Objective: a bulk modulus of 192 GPa ± 7 GPa among 12 crystals of space group C2/m. Method: PET-OMAD-S in UPET, one candidate per run.

Table of volumes per atom for all candidates, taken from earlier calculations:

```
candidate   volume per atom (Å³)
YScAl2N4                    10.5
WSnTeSe3                    27.0
Sc5Al2N7                    10.4
BaMg2SbAs                   29.0
AlGaS3                      18.7
Na6ZnGe2                    24.8
Al2GaCu3S6                  18.4
AlGaO3                      10.1
MgAl4                       17.3
CaAs3                       22.2
Ta3Nb4N7                    10.5
Zr2V2ReW                    16.8
```

Among crystals of space group C2/m, a larger volume per atom has mostly gone with a lower bulk modulus in earlier results, and the search uses this to choose the next candidate.

The first candidate is MgAl4. Its bulk modulus comes out as 71 GPa. Below target. The next candidate, Sc5Al2N7, has a smaller volume per atom of 10.4 Å³ and returns 211 GPa. Too high. Moving to a larger volume per atom, YScAl2N4 (10.5 Å³) is calculated and yields 192 GPa. YScAl2N4 meets the target with 192 GPa, after three runs.